Using VASP with PBEsol, density is calculated candidate by candidate to find which of 14 crystals that contain gallium reaches 5.163 g/cm³ within 0.100 g/cm³.

The mean atomic mass of each candidate is already known and listed below.

```
candidate,mean atomic mass (u)
Al2GaInO6 (P-6m2),33.45
La2GaPd2As (Imm2),105.88
AlGaS3 (R32),38.58
GaInTe2 (R-3m),109.94
GaInSbN (R3m),80.08
Al2GaIn2As5 (Pm),72.79
AlGaHgO4 (R3m),51.61
Al2GaIn5Sb8 (Cm),104.49
AlGaIn8As10 (Cm),88.22
Ga2CdSe4 (I-42m),81.11
Al2GaCu2 (P3m1),50.16
GaAlSb2 (Pmn2_1),85.06
GaCN2 (P6_3/mmc),27.44
AlGaIn2Sn8P4 (P-6m2),87.50
```

Among crystals that contain gallium, a higher mean atomic mass has mostly gone with a higher density in earlier results. The choice of candidates follows this trend.

The first candidate, Ga2CdSe4, gives a density of 5.380 g/cm³. Next is GaInSbN, whose mean atomic mass of 80.08 u is lower. Its result is 6.203 g/cm³. Against expectation, GaInSbN moves the result away from the target, so more than mean atomic mass is at work. The search proceeds. Since the value is too high, AlGaHgO4 is tried next, having a lower mean atomic mass of 51.61 u. It yields 7.519 g/cm³. With AlGaHgO4, the rule of thumb based on mean atomic mass fails, and the result moves away from the target. The search continues. A lower mean atomic mass is needed, and GaCN2 (27.44 u) is calculated next, returning 4.237 g/cm³. Linear estimation from the latest pair suggests a mean atomic mass near 34.26 u, so Al2GaInO6 (33.45 u) is next, yielding 5.099 g/cm³. The result matches the target of 5.163 g/cm³, so this crystal is the one sought.